Calculations with PBEsol in the unnamed code, done for one candidate at a time, are used to find which of 8 crystals that contain copper has a bulk modulus of 127 GPa, within 4 GPa. The table below lists the volume per atom of each candidate, taken from earlier calculations.

| candidate | structure | volume per atom (Å³) |
|---|---|---|
| Al2Cu | I4/mcm | 14.45 |
| ScCu | CsCl type | 16.54 |
| Cu3Sn | Fm-3m | 13.88 |
| ScCu2 | I4/mmm | 14.52 |
| TaCuN2 | R-3m | 12.20 |
| PdCu3N | Pm-3m | 11.15 |
| YCu | CsCl type | 20.14 |
| Cu3Si | P6_3/mmc | 11.55 |

Earlier results for crystals that contain copper show that those with a larger volume per atom mostly have a lower bulk modulus. This guides the choice of candidates.

1. A first calculation, for PdCu3N, yields a bulk modulus of 192 GPa.
2. Too high. Moving to a larger volume per atom, the next choice is ScCu2 (14.52 Å³), which yields 115 GPa.
3. From a linear estimate through the last two results, the target lies near a volume per atom of 13.99 Å³. The closest remaining candidate is Cu3Sn, at 13.88 Å³, which gives 130 GPa.

That is close enough to 127 GPa, so the search stops after three runs.